## Setting the minimum direct gap of BN (P6_3/mmc) through control of strain along [0001] under uniaxial stress

At which strain along [0001] under uniaxial stress the minimum direct gap of BN (P6_3/mmc) reaches 4.84 eV, within 0.01 eV, is determined below by a series of HSE06 calculations in PySCF. Geometries were taken from a prior relaxation with r2SCAN+rVV10. The available runs are restricted to the settings 0, +1, +2 and +3 %.

The search starts at +2 %, where the result is 4.95 eV. As the value is too high and its dependence on the setting is not yet known, the next run is placed at 0 %. It gives 4.84 eV. With this result the target of 4.84 eV is met within the tolerance, and the search ends.